At which biaxial strain in the (001) plane does the mean nearest-neighbour distance of MgZn3S4 (Pmm2) reach 2.3820 Å, within 0.0008 Å? We answer this with PBE calculations in VASP. Runs are only possible at the settings 0, +1, +2 and +3 %.

A first run at 0 % yields 2.3708 Å.

The current result is too low, and stretching a crystal usually moves its atoms apart. The search therefore moves to +2 % and obtains 2.3817 Å. The result lies within the tolerance, and the search ends after two runs.